For SiS2 (I-42d) we search for the thickness of a film with (110) faces that gives a band gap of 2.435 eV within 0.006 eV. Each run is a PBEsol calculation in GPAW 26.7.0. The crystal structures were relaxed beforehand with PBE, not with the method used for these values. Calculations can be done at 8, 10, 12 and 14 Å, and at no other setting.

Our first setting is 14 Å. It gives 2.454 eV.

Because the first run already used an extreme setting and its value was too high, the search can only move in one direction. We tried 10 Å next, which gives 2.434 eV. That is within the tolerance, so the search ends here.